Which of the crystals that contain silver meets an elastic constant C13 target

Aim: among 9 crystals that contain silver, find one with an elastic constant C13 of 80.2 GPa, within 3.0 GPa. Candidates are calculated one by one with PET-OMAD-S in UPET 0.3.1.

Earlier calculations give the following formation energy for the candidates.

```
candidate           formation energy (eV/atom)
Li2AgAuSn2 (P-6m2)                       -0.36
Zr4AgAu (P4/mmm)                         -0.27
GaAg2BS4 (I-4)                           -0.41
AgGaS2 (I-42d)                           -0.52
Ca4Ag2PbBi (R-3m)                        -0.56
KYAg10 (P6/mmm)                          -0.02
InAg6Pb (P4/mmm)                          0.02
AgMo (P4/nmm)                             0.39
AgAuSn (R3m)                              0.05
```

Earlier results for crystals that contain silver show that a higher formation energy mostly goes with a higher elastic constant C13. This guides the choice of the next candidate.

For AgMo, calculated first, the result is 138.2 GPa. A lower formation energy should lower the result. Candidate KYAg10 (-0.02 eV/atom) gives 56.9 GPa. From a linear estimate the target lies at a formation energy of about 0.10 eV/atom. AgAuSn, with 0.05 eV/atom, comes nearest of those left and gives 80.8 GPa. This crystal meets the target within tolerance, found after three runs. End of search.